**The volume per atom of TiIr2RuO8 (Cmm2) as a function of strain along [010] under uniaxial stress: locating the target**

For TiIr2RuO8 (Cmm2), we are looking for the strain along [010] under uniaxial stress that gives a volume per atom of 10.95 Å³ within 0.01 Å³. Each run is a SevenNet-0 calculation in SevenNet 0.13.0. The available settings are -1.6, -0.8, 0, +0.8 and +1.6 %, and nothing in between can be run.

We started at −0.8 % and got 10.87 Å³. So far the result is too low. Since stretching a crystal usually gives it more volume, we moved to 0 % next, and that gave 10.93 Å³. That step went the right way but not far enough, so we moved on to +1.6 %. It gives 11.03 Å³. The target lies between the results at 0 % and +1.6 %, so we went to +0.8 %, in between. It gives 10.98 Å³. No setting meets the tolerance. The neighbours 0 % and +0.8 % bracket the target of 10.95 Å³, with 0 % nearer at 10.93 Å³. Drawing a straight line between their results, we would expect 10.95 Å³ at about +0.32 %.